You vary the number of layers for SnO (P4/nmm) until its ionisation energy comes to 4.667 eV within 0.050 eV. The calculations run in GPAW with LDA. The structures come from an earlier relaxation with PBE+D3(BJ), not with the method used here. You can run the calculation only at 1, 2, 3 and 4 layers.

The first run, at 4 layers, gives 4.356 eV. The first value is too low, and the setting behind it already lies at the edge of the range. The remaining candidates all lie on one side, and 2 layers comes next. It yields 4.650 eV. The value is within the tolerance, and the search ends after two runs.